## Search over biaxial strain in the (0001) plane for a chosen mean nearest-neighbour distance of ZnCdSeS (P3m1)

I looked for the biaxial strain in the (0001) plane that gives ZnCdSeS (P3m1) a mean nearest-neighbour distance of 2.465 Å, allowing 0.001 Å either way. The calculations use PET-MAD-S 1.6 in UPET. The available runs cover -0.75, 0, +0.75 and +1.5 % and nothing in between.

Starting at 0 %, I obtain 2.455 Å. At this point the value was too low, and it is known that stretching a crystal usually moves its atoms apart. Following that, I tried +0.75 %, which gave 2.460 Å. A linear estimate gives about +1.50 %. The nearest available setting is +1.5 %, and there the value is 2.465 Å. That is close enough, so no further runs were needed.

Below is the full set of runs mentioned above, from first to last.

```
strain (%)  mean nearest-neighbour distance (Å)
0                                         2.455
0.75                                      2.460
1.5                                       2.465
```